Using PBEsol in Quantum ESPRESSO 7.5, we look for the share of As replaced by P that brings the linear thermal expansion coefficient at 300 K of AlAs (zinc blende) to 3.67 ×10⁻⁶/K, within 0.05 ×10⁻⁶/K. Keep in mind, though, that runs are possible at 0, 25, 50 and 100 % and nowhere in between.

We start at 100 %, which gives 2.94 ×10⁻⁶/K. An extreme setting was tried first, and its value is too low. The search therefore moves to the remaining side, starting with 25 %, which yields 3.69 ×10⁻⁶/K. That is close enough, and with two runs made the search is finished.